# Crystals that contain silicon with a given band gap

The search seeks, among 16 crystals that contain silicon, one with a band gap of 5.88 eV to within 0.20 eV, calculating each candidate in turn with vdW-DF in SIESTA. The candidates, with their known mean atomic mass:

\begin{tabular}{lr}
\hline
candidate & mean atomic mass (u) \\
\hline
SiGe (wurtzite) & 50 \\
ZnSiN2 (R3m) & 30 \\
Co2Ni2Si3Ge (Pm) & 49 \\
MgSi2GeN4 (I-4) & 26 \\
CoSi (P2\_13) & 44 \\
ZrSi2 (Cmcm) & 49 \\
SiGeO4 (C2) & 27 \\
HfSi2 (Cmcm) & 78 \\
Si2SnO6 (C2) & 30 \\
SiO2 (P3\_221) & 20 \\
Rb2SiF6 (Fm-3m) & 35 \\
SiO2 (I4\_1/amd) & 20 \\
Si3N4 (I-43d) & 20 \\
Mg4SiGe (P4/mmm) & 33 \\
Mg2Si (antifluorite) & 26 \\
Si3N4 (P6\_3/m) & 20 \\
\hline
\end{tabular}

Candidates are selected according to a trend among crystals that contain silicon: earlier results show that a higher mean atomic mass mostly goes with a smaller band gap. Starting with SiGe, the result is 0.43 eV. Since the value is too low, SiO2 (P3_221) follows, with its lower mean atomic mass of 20 u. The result is 5.79 eV. The search ends here, as this crystal fulfils the requirement.